### Density of Ru (hcp) as a function of biaxial strain in the (0001) plane

This part of the data set records a search for the biaxial strain in the (0001) plane that brings the density of Ru (hcp) to 12.142 g/cm³, to within 0.030 g/cm³, using calculations with EAM in LAMMPS. Because runs are possible only at 0, +0.75, +1.5 and +2.25 %, any setting outside this list lies beyond what the data set can address.

The first run, at 0 %, gives 12.358 g/cm³. The value so far was too high, and since stretching a crystal usually lowers its density, the search moved to +1.5 %, which gave 11.922 g/cm³. A linear estimate from the last two runs places the target near +0.74 %, so the next run is made at the nearest available setting, +0.75 %. It yields 12.143 g/cm³. As this lies within the tolerance of the target, the search ended at this point.

The runs described above are summarised in the table that follows, listed in the order in which they were run.

| strain (%) | density (g/cm³) |
|---|---|
| 0 | 12.358 |
| 1.5 | 11.922 |
| 0.75 | 12.143 |